Candidates: 11 single layers. Target electron affinity: 2.1 eV, within 0.1 eV. Method: rSCAN in VASP, one candidate at a time. Earlier calculations give the mean nearest-neighbour distance of each candidate:

\begin{tabular}{lr}
\hline
candidate & mean nearest-neighbour distance (Å) \\
\hline
SnI2 & 3.206 \\
GaSe & 2.458 \\
MnBiSbTe4 & 2.977 \\
CuBr & 2.501 \\
InSe & 2.651 \\
GaS & 2.331 \\
GaTe & 2.553 \\
Al3BN4 & 1.614 \\
Zr2Hf2Te3Se4S & 2.685 \\
MoSe2 & 2.530 \\
SnPbBr4 & 3.009 \\
\hline
\end{tabular}

For single layers, mean nearest-neighbour distance and electron affinity tend to rise together. Earlier results show a larger mean nearest-neighbour distance mostly paired with a larger electron affinity. This steers the choice.

The opening candidate, MnBiSbTe4, yields 4.1 eV. The result exceeds the target. So the search moves to a smaller mean nearest-neighbour distance, picking Al3BN4 (1.614 Å). The result is 2.2 eV. This is the crystal that was looked for. The search took two runs.